Among 11 crystals that contain scandium, one with a Young's modulus of 167.7 GPa is sought. The tolerance is 10.0 GPa. Candidates are calculated one after the other with PET-OMat-S in UPET 0.3.1. The mean nearest-neighbour distance of every candidate is known from earlier calculations. It is listed below.

```
candidate             mean nearest-neighbour distance (Å)
ScNbSn4 (I422)                                       2.96
Sc4AlN5 (I4/m)                                       2.17
Y3Sc4InN8 (Pmmm)                                     2.34
ScCuTeS (Pmm2)                                       2.47
Sc3Al3In2N8 (C2/m)                                   2.12
ScNbInC (P-6m2)                                      2.45
Sc6Al2CN (Fm-3m)                                     2.41
Sc6InN7 (R-3m)                                       2.26
Y2Sc3In3N8 (Pm)                                      2.31
Sc6TlSnB2 (Fm-3m)                                    2.53
Ca2Mg2ScHfGe4 (Amm2)                                 2.74
```

Among crystals that contain scandium, a larger mean nearest-neighbour distance mostly goes with a lower Young's modulus. Earlier results show this. The choice of candidate follows from it.

1. ScCuTeS is calculated first. Its Young's modulus is 55.0 GPa.
2. This lies below the target. The search moves to a smaller mean nearest-neighbour distance. The candidate is Sc4AlN5 (2.17 Å), and it gives 353.5 GPa.
3. The last two results suggest, on a straight line, a mean nearest-neighbour distance of about 2.36 Å. The nearest candidate still open is Y3Sc4InN8 (2.34 Å). Its result is 284.2 GPa.
4. Too high. The next pick is ScNbInC, whose mean nearest-neighbour distance is larger, at 2.45 Å. The result is 171.0 GPa.

That is the crystal looked for. No further candidates are needed.